**Tuning the mean nearest-neighbour distance of ScAlIn4N6 (P3m1) by share of N replaced by As**

The question is at which share of N replaced by As the mean nearest-neighbour distance of ScAlIn4N6 (P3m1) reaches 2.239 Å, within 0.030 Å. We answer it with r2SCAN calculations in the unnamed plane-wave code. For this question, the choice is limited to 0, 33.3, 66.7, 83.3 and 100 %, since those are the only settings at which runs are possible.

A first calculation at 100 % returns 2.593 Å.

Starting from an extreme setting, the first result was too high. Settings on that side are exhausted by definition, so we move inward to 83.3 %. The result there is 2.448 Å.

Fitting a straight line to the last two runs gives about 59 %. The nearest available setting, 66.7 %, yields 2.317 Å.

Since the last step moved toward the target without reaching it, we go further, to 0 %, and obtain 2.074 Å.

A straight line through the last two runs reaches the target at about 45 %. The nearest available setting is 33.3 %, which gives 2.224 Å.

This is acceptably close to the target of 2.239 Å, so the search is complete.